## Finding the pressure that gives CaSe (rock salt) a target mean nearest-neighbour distance

The aim of this search is to find the pressure at which the mean nearest-neighbour distance of CaSe (rock salt) reaches 2.8626 Å, within 0.0030 Å. Each run is a PBEsol+D3 calculation in SIESTA 5.4.2. No run can be made at settings other than 0, 1, 2 and 4 GPa.

The first run, at 0 GPa, gives 2.9208 Å. So far the value is too high. It is known that pressure usually brings the atoms closer together, and this points to 2 GPa as the next setting. The run there returns 2.8886 Å. A straight line through the last two runs reaches the target at about 3.6 GPa. The nearest available setting is 4 GPa, which gives 2.8613 Å. With this result inside the tolerance, the workflow stops, having used three runs in total.

Here is the complete set of runs from this workflow, arranged by the order of execution.

| pressure (GPa) | mean nearest-neighbour distance (Å) |
|---|---|
| 0 | 2.9208 |
| 2 | 2.8886 |
| 4 | 2.8613 |